Among 9 crystals that contain molybdenum, we look for a formation energy of -0.1465 eV/atom, within 0.0300 eV/atom, by computing one candidate at a time with PBEsol in VASP.

We list the mean nearest-neighbour distance of all candidates, taken from earlier calculations, in the table below.

| candidate | structure | mean nearest-neighbour distance (Å) |
|---|---|---|
| TiCr2MoN4 | P2/m | 2.05 |
| Co4Ru2WMo | Amm2 | 2.52 |
| MoSn | P2_13 | 2.67 |
| Ir3Mo3SiGe2 | P-6 | 2.44 |
| WMoO6 | P-1 | 1.78 |
| TlMo3Te3 | P6_3/m | 2.84 |
| ZrMo2N3 | Cmc2_1 | 2.16 |
| MnMoSeS | P3m1 | 2.36 |
| NbNi6Mo | P-6m2 | 2.50 |

Among crystals that contain molybdenum, earlier results indicate that the mean nearest-neighbour distance and the formation energy mostly rise together, with a larger mean nearest-neighbour distance pointing to a higher formation energy. This guides the search. We start with TiCr2MoN4 and obtain a formation energy of -0.8469 eV/atom. A larger mean nearest-neighbour distance should raise the result, so we calculate MnMoSeS, with 2.36 Å, and find -0.3355 eV/atom. A straight line through the last two results puts the target at a mean nearest-neighbour distance of about 2.47 Å. Of the remaining candidates, NbNi6Mo comes closest (2.50 Å) and gives -0.1926 eV/atom. A linear estimate from the last two results places the target near a mean nearest-neighbour distance of 2.55 Å. The nearest remaining candidate, Co4Ru2WMo with 2.52 Å, yields -0.1009 eV/atom. After four runs, we close the search without a suitable crystal. To meet the target of -0.1465 eV/atom, the crystal needs a mean nearest-neighbour distance between 2.50 Å and 2.52 Å according to the data and the search rule. No remaining candidate falls in this interval, and Co4Ru2WMo comes closest at -0.1009 eV/atom.